For Ge (P6_3/mmc), the biaxial strain in the (0001) plane giving a density of 5.337 g/cm³ within 0.020 g/cm³ is sought by calculation (Tersoff, LAMMPS). Runs can be set up at -2.4, -1.2, 0, +1.2 and +2.4 %. Intermediate settings are not possible.

Initial setting -1.2 %. Result: 5.435 g/cm³. With the value too high, +1.2 % is taken next, since stretching a crystal usually lowers its density. Obtained: 5.227 g/cm³. The last two runs, joined by a straight line, put the target near -0.1 %. At 0 %, the nearest setting, the result is 5.330 g/cm³. That meets the target 5.337 g/cm³ within tolerance. Search stopped after three runs.